# Selecting from crystals of space group R-3 that contain oxygen by effective electron mass

Among 8 crystals of space group R-3 that contain oxygen, we look for an effective electron mass of 0.869 mₑ, allowing 0.050 mₑ. Candidates are calculated one after another with PBEsol in CP2K. Before the calculations, the structures were relaxed using r2SCAN. Earlier calculations provide the following minimum direct gaps for the candidates.

<table>
<tr><th>candidate</th><th>minimum direct gap (eV)</th></tr>
<tr><td>CaCdC2O6</td><td>4.288</td></tr>
<tr><td>CaZnC2O6</td><td>4.924</td></tr>
<tr><td>MgAg2C2O6</td><td>1.539</td></tr>
<tr><td>CaMgC2O6</td><td>5.513</td></tr>
<tr><td>HfZnO3</td><td>4.124</td></tr>
<tr><td>Cu2WSnO6</td><td>0.639</td></tr>
<tr><td>Sc3AlO6</td><td>4.183</td></tr>
<tr><td>Na2WSnO6</td><td>3.052</td></tr>
</table>

In earlier results for crystals of space group R-3 that contain oxygen, candidates with a larger minimum direct gap were mostly those with a larger effective electron mass. This informs which one we try next.

Our first calculation, for CaMgC2O6, yields 1.873 mₑ. The result is above the target. Next is HfZnO3, with a smaller minimum direct gap of 4.124 eV, giving 0.392 mₑ. Fitting a straight line to the last two results gives a minimum direct gap near 4.571 eV. Running CaCdC2O6, at 4.288 eV, yields 0.837 mₑ. This crystal fits the search, and no further candidates need to be checked.